Finding the biaxial strain in the (001) plane at which K4AgAuSbAs (Cm) reaches a set volume per atom

The task is to find the biaxial strain in the (001) plane at which K4AgAuSbAs (Cm) has a volume per atom of 30.912 Å³, to within 0.040 Å³. I use PBEsol in VASP 6.6.1 for the runs. Runs are possible at -0.75, 0, +0.75 and +1.5 %, and at no settings outside this list.

My first run is at −0.75 % and gives 30.674 Å³. So far the result has been too low. Stretching a crystal usually gives it more volume, which is why I chose 0 % for the next run. The result was 30.923 Å³. At 0 %, the result is 30.923 Å³, which meets the target. The search took two runs.